Finding a crystal with a given Debye temperature among crystals that contain platinum

Which of 13 crystals that contain platinum has a Debye temperature of 236.3 K, within 10.0 K? The Debye temperature is calculated for one candidate at a time with PET-OMat-S in UPET. Known volumes per atom from earlier calculations, one per candidate:

| candidate | structure | volume per atom (Å³) |
|---|---|---|
| Al2NiPt | P2_1 | 13.670 |
| Co2NiCu11Pt2 | I4/mmm | 12.186 |
| AlPt3 | Cu3Au type | 15.036 |
| Sr4Ca2Li3Pt3 | P1 | 31.232 |
| Ce2Pt3Ru3B4 | P6/mmm | 13.888 |
| MnFeCo2Ni2Pt2 | Pmmm | 12.493 |
| CuPtIr | half-Heusler | 15.766 |
| NiPtMo | Imm2 | 13.914 |
| PdPtSi | half-Heusler | 15.684 |
| MnFeNi9Pt | Amm2 | 11.487 |
| CuPtIr | P3m1 | 14.131 |
| Al6CoNi4Pt | P4/mmm | 12.404 |
| NiPtW2 | Pmm2 | 14.601 |

Among crystals that contain platinum, a larger volume per atom has mostly gone with a lower Debye temperature in earlier results, and the search uses this.

For CuPtIr (P3m1), the first candidate, the calculated Debye temperature is 321.9 K. This is too high, so the next candidate has a larger volume per atom: CuPtIr (half-Heusler), at 15.766 Å³. It gives 174.3 K. The last two results, joined by a straight line, point to a volume per atom of roughly 15.079 Å³. Among those left, AlPt3 is closest at 15.036 Å³, and its result is 291.4 K. The last result is above the target, so PdPtSi follows, whose volume per atom of 15.684 Å³ is larger. It yields 234.5 K. That matches the target of 236.3 K, and the search among the crystals stops here.